Al4As3P (Amm2): the share of As replaced by C that gives a chosen lattice parameter c

This search looks for the share of As replaced by C that gives Al4As3P (Amm2) a lattice parameter c of 10.9533 Å, within 0.0100 Å. All runs use PBEsol in the unnamed plane-wave code. The choice is limited to 0, 5.56, 8.33 and 16.67 %. Runs at other settings are not possible.

The first run is at 0 %. It gives 11.2360 Å. Run one was at an extreme setting. The value was above the target. Only one direction is left to search. 8.33 % was tried next. Result: 11.0820 Å. A straight line through the last two runs reaches the target at about 15.3 %. The nearest available setting is 16.67 %. It gives 10.9570 Å. The target was 10.9533 Å. This result is within the tolerance. No further runs are needed.